Calculations with PET-MAD-S 1.6+D3(BJ) in UPET are used to determine the share of B replaced by Ga at which the mean nearest-neighbour distance of AlB3N4 (Amm2) comes to 1.70 Å, within a tolerance of 0.02 Å. The settings available for the runs are limited to 0, 33.3, 66.7 and 100 %.

The first run, at 0 %, gives 1.60 Å. The first run already used a setting at one end of the available range, and its value came out too low. Only settings on one side of it are therefore left to try, so the search moves on to 66.7 %, which gives 1.74 Å. The linear estimate based on the two most recent runs is about 48 %. Since 33.3 % is the nearest setting available, we calculate there and find 1.69 Å. That is within the tolerance around the target of 1.70 Å, which brings the search to an end.